We ask at which biaxial strain in the (11-20) plane the density of InSb (wurtzite) reaches 5.29 g/cm³, within 0.01 g/cm³, and answer with PBE calculations in VASP 6.6.1. The answer has to come from a fixed set of settings, because runs are possible only at 0, +1.2, +2.4 and +3.6 %.

We start with +3.6 % and obtain 5.12 g/cm³. So far the result is too low. We know that stretching a crystal usually lowers its density. This points us to +1.2 %, and the run there gives 5.29 g/cm³. The result matches 5.29 g/cm³ within the tolerance, which ends the search.